# Which of the crystals of space group Cm that contain nitrogen has the shear modulus we want

To find, among 12 crystals of space group Cm that contain nitrogen, the one with a shear modulus of 113.98 GPa, within 5.00 GPa, I calculated the candidates one by one using PET-OMAD-S in UPET. The following table gives the formation energy of all the candidates, as found in earlier calculations.

| candidate | formation energy (eV/atom) |
|---|---|
| YSc3GaN5 | -1.60 |
| AlGa5In2As6N2 | -0.25 |
| Sc4GaInN6 | -1.36 |
| AlGa3In2N6 | -0.52 |
| HfTiCN | -1.48 |
| AlIn2As2N | -0.24 |
| WMo2N3 | -0.55 |
| ScAl2Ga3N6 | -1.06 |
| Y2Sc3AlN6 | -1.75 |
| Ta5WN6 | -1.15 |
| Ta5VN6 | -1.28 |
| Sc2AlGaIn2N6 | -0.92 |

In earlier results for crystals of space group Cm that contain nitrogen, the ones with a higher formation energy mostly have a lower shear modulus, so I picked candidates with that in mind.

1. I started with AlGa3In2N6, whose shear modulus came out at 80.28 GPa.
2. To bring the value up, the next candidate needed a lower formation energy, so I took Sc2AlGaIn2N6 (-0.92 eV/atom), which gave 60.42 GPa.
3. The result for Sc2AlGaIn2N6 moved away from the target, against the rule of thumb, so the formation energy is clearly not all that counts. I carried on with the search from there. Being too low, the result pointed to a crystal with a lower formation energy. That was Sc4GaInN6, at -1.36 eV/atom, with a result of 117.14 GPa.

That makes this crystal the one being looked for, and the search stops here.